The task is to find the pressure that brings the lattice parameter c of Lu2Ge2O5 (P-3m1) to 12.614 Å within 0.060 Å. To this end, calculations were performed with PBEsol in the unnamed plane-wave code. The available settings are limited to 0, 1.5, 3, 4.5 and 6 GPa, and calculations at intermediate values are not possible.

The initial run was made at 3 GPa and produced 12.385 Å.

It is established that pressure usually shortens the lattice parameters. Given that the value so far is too low, the next setting to examine is 1.5 GPa, and its result is 12.598 Å. This lies within the tolerance of the target, and the search is concluded after two runs.